# Searching crystals that contain silver for a set density

We searched 13 crystals that contain silver for a density of 4.2 g/cm³ within 0.3 g/cm³, running PBE in VASP on one candidate at a time. Below is the mean atomic mass of each candidate, which was known before the search.

```
candidate	structure	mean atomic mass (u)
CsAgF2	P4/mmm	69.7
NiCu2Ag	R3m	73.4
LiAg	R-3m	57.4
InAg2Au	Heusler	131.9
Cd4Ag3AuSb4	P-43m	121.4
Ag2Au3Bi	R32	169.3
Ag3AsSe3	R3c	90.8
Ga3Ag2	P-3m1	85.0
AgGeF6	P-1	36.8
CaY6Ag	P-6m2	85.2
AlAg	R-3m	67.4
NiAgAsBr	R3m	80.3
Ag2Si2O5	P2	39.1
```

Earlier results for crystals that contain silver showed that those with a higher mean atomic mass mostly had a higher density, and this guided the choice.

The search began with NiCu2Ag, at 9.2 g/cm³.

Too high: the next choice was AgGeF6, whose mean atomic mass was lower at 36.8 u. The result was 4.2 g/cm³.

This crystal was the one sought, which ended the search.